Among 9 crystals of space group Pm, I looked for one with a formation energy of -2.73 eV/atom, within 0.10 eV/atom. I calculated the formation energy with r2SCAN in VASP, one candidate at a time.

Earlier calculations give the volume per atom for all candidates. I list them below.

| candidate | volume per atom (Å³) |
|---|---|
| SiGeSn3 | 29.5 |
| Nb4W3Mo | 16.7 |
| Ga2AsP | 21.4 |
| Al3InO6 | 10.8 |
| Y7InO12 | 13.6 |
| Bi3As5Te6 | 30.4 |
| Ta4NbMo3C4 | 13.4 |
| AlGaIn4Sb6 | 33.1 |
| Nb3Pt3Si2GeSn | 17.5 |

The choice of candidates follows earlier results for crystals of space group Pm: there, those whose volume per atom is larger mostly have a formation energy that is higher as well.

For the first candidate, Nb3Pt3Si2GeSn, I obtained -0.45 eV/atom. Since the result was too high, the next candidate needed a smaller volume per atom. I chose Ta4NbMo3C4, with 13.4 Å³, and got -0.49 eV/atom. To bring the value down, I turned to a crystal with a smaller volume per atom. That was Al3InO6, at 10.8 Å³, which gave -2.72 eV/atom. The value is close enough to -2.73 eV/atom, so this crystal is the one I wanted, found after three runs.